The biaxial strain in the (001) plane at which the mean nearest-neighbour distance of Ti3CN2 (C2/m) comes to 2.1110 Å, within 0.0010 Å, is sought. Calculations were performed with PET-OMat-S in UPET 0.3.1. No settings other than -3, -2, -1 and 0 % were considered in the calculations.

First, a run at -1 % is performed, giving 2.1186 Å. The next run used -3 %, which gave 2.1023 Å. This setting was chosen on the side indicated by physics, since stretching a crystal usually moves its atoms apart and the preceding value was too high. By a linear estimate from the last two runs, the target lies at about -1.9 %. The run is made at the nearest available setting, -2 %, and gives 2.1104 Å. The deviation from the target is within the tolerance. The search was therefore closed.